Finding the biaxial strain in the (11-20) plane that gives ScGaN2 (P3m1) the wanted minimum direct gap

We want to find the biaxial strain in the (11-20) plane at which ScGaN2 (P3m1) has a minimum direct gap of 3.09 eV, give or take 0.03 eV. To find it, we run HSEsol in VASP. The structures weren't relaxed again. They had been relaxed with PBEsol before. We can only run the calculation at a fixed set of settings, namely 0, +1.5, +3 and +4.5 %.

We start at +1.5 % and get 3.30 eV.

The result is too high. To find out which direction helps, we make a second run at +3 %, which comes out at 3.09 eV.

This result is within the tolerance, which ends the search.